### Which biaxial strain in its plane gives Sb2Te3 (single layer) the wanted mean nearest-neighbour distance

At which biaxial strain in its plane does the mean nearest-neighbour distance of Sb2Te3 (single layer) come to 3.077 Å, within 0.003 Å? This was answered with PBE calculations in GPAW. Runs were possible only at -3, -1.5, 0, +1.5 and +3 %.

At +1.5 %, the first run gave 3.062 Å. The value so far was too low. Since stretching a crystal usually moves its atoms apart, the next run used +3 %, which gave 3.078 Å. That met the target of 3.077 Å within the tolerance, which closed the search. The runs, interpolated, gave about +2.91 % as the setting for exactly 3.077 Å.